The question was at which pressure the mean nearest-neighbour distance of Ge2PbC (P3m1) comes to 2.240 Å, within 0.002 Å. We answered it with rev-vdW-DF2 calculations in Quantum ESPRESSO 7.5. Runs can be performed at 0, 2, 4 and 6 GPa, and at no other setting.

The first run, at 6 GPa, gave 2.199 Å.

So far the result is too low. It is known that pressure usually brings the atoms closer together. The search therefore moves to 2 GPa. There the value is 2.226 Å.

A straight line through the last two runs reaches the target at about −0.1 GPa. The nearest available setting is 0 GPa, which gave 2.241 Å.

This lies within the tolerance of the target value. No further runs are needed.

The runs described in this section are listed below in the order of execution.

| pressure (GPa) | mean nearest-neighbour distance (Å) |
|---|---|
| 6 | 2.199 |
| 2 | 2.226 |
| 0 | 2.241 |